Using MACE with MACE-MPA-0, the longitudinal speed of sound was computed candidate by candidate to find which of 10 crystals that contain gallium comes to 3.83 km/s within 0.10 km/s. For each candidate, the known mean atomic mass is given in the following table.

| candidate | structure | mean atomic mass (u) |
|---|---|---|
| BeAlGaO4 | P2_1/m | 24.2 |
| Ta12GaGe3 | Fm-3 | 153.7 |
| GaIn3Cd2O8 | R-3m | 54.8 |
| Al2Ga4As5P | P3m1 | 61.5 |
| Ga2Fe3Mo3 | R-3m | 74.4 |
| Al2Ga2InP5 | Cm | 46.3 |
| Al2GaP2N | P3m1 | 33.3 |
| AlGaInSb3 | P3m1 | 96.1 |
| ScGaO3 | R3c | 32.5 |
| AlGa2BAs4 | Cm | 59.6 |

The choice of candidates was guided by earlier results for crystals that contain gallium, in which those with a higher mean atomic mass mostly show a lower longitudinal speed of sound. To begin, Al2Ga4As5P is taken, giving a longitudinal speed of sound of 5.29 km/s. As the value is above the target, AlGaInSb3 is chosen next for its higher mean atomic mass of 96.1 u, and it gives 3.88 km/s. This matches 3.83 km/s within the tolerance, and the search ends with this crystal.